**Setting the biaxial strain in the (11-20) plane to obtain a target mean nearest-neighbour distance for HgSe (P3_221)**

Our question concerns HgSe (P3_221): what biaxial strain in the (11-20) plane brings its mean nearest-neighbour distance to 2.5104 Å, give or take 0.0005 Å? To find out, we run r2SCAN+D3(BJ) calculations in the unnamed code. The set of possible settings is fixed: runs can be made at -1.5, 0, +1.5 and +3 %, but not at any other value.

The first calculation, at 0 %, yields 2.5182 Å.

This is too high, and from a single run we cannot tell which way to go, so we make a second run at -1.5 %. It gives 2.5198 Å.

That moved us away from the target, so the next run is on the other side, at +1.5 %. It gives 2.5142 Å.

Fitting a straight line through the last two runs, we expect the target at about +3.5 %, so the next run is at +3 %, the nearest possible setting. It gives 2.5105 Å.

Since the value now falls within the tolerance, no further runs are needed, and the search finishes after four runs.